Question: which of 16 crystals of space group R3 has a band gap of 4.92 eV, within 0.20 eV? The band gap is calculated with SCAN in GPAW, one candidate at a time. Structures had been relaxed with r2SCAN before these calculations. The mean atomic mass of each candidate is already known:

| candidate | mean atomic mass (u) |
|---|---|
| ZnCdSi2O6 | 33.0 |
| Ge5Sn3 | 89.9 |
| Y3AlO6 | 39.0 |
| Sc3GaO6 | 30.1 |
| ZnCdSn2O6 | 51.1 |
| AlIn3O6 | 46.7 |
| Co4Si3Ge | 49.1 |
| Ge7Te6Se | 96.6 |
| Ge4P5N3 | 40.6 |
| Si5Sn3 | 62.1 |
| NaNb2AgO6 | 41.3 |
| AlGa2InO6 | 37.7 |
| KNaNb2O6 | 34.4 |
| Y2AlInO6 | 41.6 |
| ZnCdGe2O6 | 41.9 |
| YAlIn2O6 | 44.2 |

Earlier results for crystals of space group R3 show that those with a higher mean atomic mass mostly have a smaller band gap. This guides the choice. The search starts with KNaNb2O6, which gives 2.90 eV. The value falls short of the target, so the choice moves to a lower mean atomic mass. Sc3GaO6 (30.1 u) gives 4.89 eV. This crystal meets the target 4.92 eV, and the search ends.